We search 11 crystals of space group P6_3mc for an effective electron mass of 0.067 mₑ, allowing a tolerance of 0.010 mₑ. Each candidate is treated individually with GPAW at the GLLB-SC level. All calculations were performed on structures previously relaxed at the PBE level. Previously calculated values of the band gap are available for all candidates and are reported in the table that follows.

```
candidate,band gap (eV)
SnC,1.074
GeSnC2,1.694
ZnS,3.473
Zn3Te2Se,1.069
SiSnC2,2.096
GeSiC2,3.018
Mg3Te2Se,3.858
MgZnSe2,2.776
Si2GeC3,3.221
Al2GaN3,4.800
ZnTe,1.757
```

As earlier results for crystals of space group P6_3mc show, candidates whose band gap is larger usually have an effective electron mass that is larger as well. The search is steered by this trend.

For the first candidate, Al2GaN3, the calculation yields 0.272 mₑ. The value lies above the target. The next candidate, MgZnSe2, has a smaller band gap of 2.776 eV and gives 0.161 mₑ. This result is too high, so a crystal with a smaller band gap is chosen next: ZnTe, with a band gap of 1.757 eV. It gives 0.093 mₑ. From a straight line through the last two results, a band gap of about 1.367 eV is expected to meet the target. The remaining candidate nearest to this is SnC, at 1.074 eV, giving 0.073 mₑ. With this result, the desired crystal has been found after four runs in total.